PBE calculations in GPAW are run one candidate at a time to find which of 8 films with (001) faces that contain germanium has an ionisation energy of 5.12 eV, within 0.07 eV.

From earlier calculations, the band gap is known for every candidate:

| candidate | crystal structure | film | band gap (eV) |
|---|---|---|---|
| Al4GeO8(001) | C2/m | 22.8 Å | 2.0 |
| SiGeSn2(001) | C2/m | 7.5 Å, H-capped | 0.7 |
| GeTe(001) | Pnma | 6.4 Å | 0.7 |
| Ge3SeO5(001) | – | 11 Å, Se at the surface | 1.2 |
| Ge(001) | P4_32_12 | 9.0 Å, H-capped | 1.3 |
| Si2Ge(001) | C2/c | 16.2 Å, H-capped | 0.6 |
| SiGe4(001) | C2/m | 16.5 Å, H-capped | 0.8 |
| Si4Ge(001) | C2/m | 8.3 Å, H-capped | 1.5 |

Guiding the choice here is a trend from earlier results for films with (001) faces that contain germanium, in which a larger band gap mostly comes with a higher ionisation energy.

Starting with SiGe4(001), the ionisation energy comes out as 4.60 eV. Ge(001) follows, as its band gap of 1.3 eV is larger and the last result was too low. The result is 5.14 eV. This is within the tolerance of the target, so this crystal is the one sought.